The aim is to identify, among 9 films that contain oxygen, a crystal whose electron affinity is 1.661 eV to within 0.200 eV. Candidates are calculated one after another with PBE using SIESTA.

The table below lists, for each candidate, the mean nearest-neighbour distance obtained in earlier calculations.

| candidate | crystal structure | film | mean nearest-neighbour distance (Å) |
|---|---|---|---|
| In2Si2O7(110) | C2/m | 5.2 Å | 1.75 |
| Sr2HfO4(010) | Pbam | 5.2 Å | 2.17 |
| SiO2(0001) | P3_221 | 9.1 Å | 1.61 |
| MgZn2O3(100) | C2 | 14.5 Å | 1.97 |
| AlGaO3(100) | C2/m | 11.8 Å | 1.83 |
| HfO2(001) | rutile | 4.8 Å | 2.00 |
| Ba2LaTaO6(010) | C2/m | 6.1 Å | 2.15 |
| BaSnO2(010) | P2_1/c | 16.4 Å | 2.27 |
| Na2Li8O5(111) | – | 13 Å, Na at the surface | 2.01 |

In earlier results for films that contain oxygen, the electron affinity was mostly smaller when the mean nearest-neighbour distance was larger. This tendency is used to select among the candidates. Sr2HfO4(010) is taken first. Its electron affinity comes out as 0.929 eV. Since the result is below target, Ba2LaTaO6(010) is chosen for its smaller mean nearest-neighbour distance of 2.15 Å. It gives 1.595 eV. With this result the target of 1.661 eV is met within the tolerance, and this crystal is therefore the answer.